# Search over biaxial strain in the (100) plane for a target density of BaTiO3 (P4mm)

Task: find the biaxial strain in the (100) plane at which BaTiO3 (P4mm) has a density of 6.059 g/cm³ ± 0.009 g/cm³, using PBEsol in the unnamed plane-wave code. You can run the calculation at 0, +0.8, +1.6 and +2.4 %, but at no other setting.

We start at 0 % and obtain 6.119 g/cm³. The value so far is too high. Since stretching a crystal usually lowers its density, the next setting is +0.8 %, which gives 6.055 g/cm³. That meets the target 6.059 g/cm³ within the tolerance. Search complete after two runs.